This search determines the biaxial strain in the (111) plane that brings the birefringence of CaO (rock salt) to 0.004 (tolerance 0.001). Each run is a PBEsol calculation in VASP 6.6.1. Runs are available only at -1.6, -0.8, 0, +0.8 and +1.6 %.

Run 1 at 0 %: 0.000. Too low, but one run gives no direction. A second run at +1.6 % yields -0.011.

From the last two runs, a straight line places the target at roughly −0.58 %, so the nearest available setting, −0.8 %, is run next and gives 0.006. Between the adjacent settings −0.8 % and 0 % the result crosses 0.004, yet neither run is within the tolerance. Of the two, −0.8 % is closer, giving 0.006. A linear estimate puts the crossing at about −0.53 %.